Using LDA in VASP, candidates from 15 crystals of two elements are calculated one after another to find a maximum zone-centre phonon frequency without LO shift of 456.0 cm⁻¹, within 20.0 cm⁻¹. Listed below is the mean nearest-neighbour distance of every candidate, as obtained in earlier calculations.

| candidate | mean nearest-neighbour distance (Å) |
|---|---|
| RuW (P4/mmm) | 2.7147 |
| GaN (zinc blende) | 1.9316 |
| VN (rock salt) | 2.0228 |
| MnCo2 (CdI2 type) | 2.3801 |
| YAg (CsCl type) | 3.0682 |
| ScN (P6_3/mmc) | 2.1174 |
| CuRh (WC type) | 2.5912 |
| RuSi (P2_13) | 2.3705 |
| PbTe (rock salt) | 3.1976 |
| AlSb (zinc blende) | 2.6544 |
| AlP (zinc blende) | 2.3569 |
| Zr2Cu (I4/mmm) | 2.7927 |
| CuRu (P4/mmm) | 2.5108 |
| K2Se (antifluorite) | 3.2332 |
| MgSb2 (I4/mcm) | 2.9029 |

Earlier results for crystals of two elements show that those with a larger mean nearest-neighbour distance mostly have a lower maximum zone-centre phonon frequency without LO shift, and this guides the choice.

First in line is YAg, whose maximum zone-centre phonon frequency without LO shift is 128.1 cm⁻¹. Since the result is below the target, the next candidate has a smaller mean nearest-neighbour distance. The choice is ScN (2.1174 Å), which gives 520.1 cm⁻¹. A straight line through the last two results puts the target at a mean nearest-neighbour distance of about 2.2729 Å. Of those left, AlP comes nearest (2.3569 Å), and it gives 439.5 cm⁻¹. That value lies close enough to 456.0 cm⁻¹, and this crystal ends the search after three runs.